Looking through crystals that contain gallium for a target minimum direct gap

We look for a crystal among 12 crystals that contain gallium whose minimum direct gap is 1.75 eV, within 0.07 eV. The minimum direct gap is calculated with rev-vdW-DF2, using VASP 6.6.1, for one candidate after the other. Before the search begins, the mean atomic mass is known for every candidate. The table lists these values.

| candidate | structure | mean atomic mass (u) |
|---|---|---|
| Ga2Ge2O5 | P-3m1 | 40.52 |
| Ga8Te3Se5 | P3m1 | 83.46 |
| GaInSe2 | R3m | 85.62 |
| GaIn3Se3S | Cm | 85.39 |
| Ga8Te2Se3S3 | Cm | 71.63 |
| GaB5N6 | P-62m | 17.32 |
| GaB3P2N2 | R3m | 24.01 |
| GaSBr | Pmmn | 60.56 |
| AlGa4InN6 | P3m1 | 42.06 |
| Ga2Ge4O11 | P-1 | 35.64 |
| GaAsP2Te6 | P2_1 | 97.22 |
| GaSeBr7 | Pc | 78.67 |

We can narrow the search with a trend seen in earlier results for crystals that contain gallium: those with a higher mean atomic mass mostly have a smaller minimum direct gap. First, we calculate GaInSe2. The result is 0.20 eV. The value lies below the target. We therefore choose a crystal with a lower mean atomic mass, namely AlGa4InN6 (42.06 u), which gives 0.86 eV. That is too low. Moving to a lower mean atomic mass, we take GaB5N6, whose mean atomic mass is 17.32 u. Its result is 3.82 eV. From a linear estimate, a mean atomic mass of about 34.62 u should hit the target. Of the remaining crystals, Ga2Ge4O11 is closest at 35.64 u, and its result is 1.75 eV. This crystal is the one we were looking for, so the search ends after four runs.